# Strain along a shortest lattice vector under uniaxial stress required for a target electron affinity in WSeS (single layer)

Search over strain along a shortest lattice vector under uniaxial stress for WSeS (single layer). Goal: electron affinity 3.669 eV ± 0.020 eV. Each run uses HSE06@PBE in GPAW. Geometry relaxation was done separately, with r2SCAN. Runs are available only at 0, +1, +2 and +4 %.

The first run, at 0 %, gives 3.372 eV. The first run used the setting at one end of the range, and its value came out too low. That leaves only the settings on one side, so +2 % is tried next. It gives 3.527 eV. By a linear estimate the target lies at about +3.8 %. The next run is at the nearest available setting, +4 %: 3.676 eV. This meets the target of 3.669 eV within tolerance, so no further runs are needed.